Our task is to find, among 14 crystals of space group Pmmm that contain gold, a crystal with a lattice parameter a of 3.992 Å, within 0.050 Å. Each candidate is calculated in turn with MACE-MPA-0, using MACE 0.3.16. The mean atomic mass of each candidate is known beforehand and is listed below.

| candidate | mean atomic mass (u) |
|---|---|
| AlCu2Au | 87.8 |
| InCuAu2 | 143.1 |
| Ce4Cu2AuPd | 123.9 |
| AlAuPt10P2 | 159.8 |
| CsKNa2Au4 | 125.7 |
| MgTa2Au | 145.8 |
| Ba2LaAu3O7 | 85.9 |
| Fe2Co3Au3 | 109.9 |
| Au3Pd3Ir4 | 167.9 |
| Ta2AgAu | 166.7 |
| Ta2AuPd | 166.3 |
| AuPd3Pt | 142.3 |
| Ta2CuAu | 155.6 |
| Ni2AuIr | 126.6 |

Earlier results for crystals of space group Pmmm that contain gold show that those with a higher mean atomic mass mostly have a smaller lattice parameter a, and this guides our choice among the candidates.

The first candidate is AlCu2Au, and the calculation gives a lattice parameter a of 2.961 Å. Since the value is too low, the search turns to a lower mean atomic mass, choosing Ba2LaAu3O7 (85.9 u). It gives 4.039 Å. This crystal thus meets the target of 3.992 Å within the tolerance, and the search is complete after two runs.